The question was what share of N replaced by As brings the mean nearest-neighbour distance of InN (zinc blende) to 2.18 Å, give or take 0.02 Å. I searched for the answer with PBE in VASP 6.6.1. I can't choose the setting freely. The runs can be done at 0, 25, 50, 75 and 100 % and at no other values.

I began with 100 %, which gave 2.68 Å. The value from my first run was too high, and that run had used the last setting available in that direction. That left one side only, so I tried 50 % and got 2.36 Å. From a linear estimate based on the last two results, the target should lie near 22 %. I ran the closest available setting, 25 %, and got 2.28 Å. Still not far enough, so I pushed on to 0 %, which gave 2.19 Å. This is close enough to 2.18 Å, and the search ended with that run.